Finding the biaxial strain in the (001) plane that gives Al2GaAsP2 (Cm) the mean nearest-neighbour distance we want

At what biaxial strain in the (001) plane does the mean nearest-neighbour distance of Al2GaAsP2 (Cm) reach 2.4229 Å, to within 0.0010 Å? In this example we answer that question with GFN1-xTB calculations in tblite. Only the following settings are available for the runs: 0, +1, +2 and +3 %.

We begin at 0 %, which gives 2.3973 Å. With the value currently too low, we can use the fact that stretching a crystal usually moves its atoms apart. This points us to +2 %, which gives 2.4165 Å.

If we draw a straight line through the last two results, it meets the target at roughly +2.7 %. We therefore run at +3 %, the closest available setting, and get 2.4225 Å. This is near enough to 2.4229 Å, so we stop after three runs.